Density of ZrTi3O8 (Cm) as a function of pressure

This entry determines the pressure at which ZrTi3O8 (Cm) attains a density of 4.19 g/cm³, within a tolerance of 0.04 g/cm³. The calculations use r2SCAN and were run in the unnamed plane-wave code. It should be understood that results can be obtained solely at 0, 5, 10 and 20 GPa.

At 0 GPa, the starting point, the result is 3.97 g/cm³.
The value obtained so far is too low. Since pressure raises the density, the next run is made at 10 GPa, which gives 4.18 g/cm³.
The deviation from the target is within the tolerance, and the search ends here.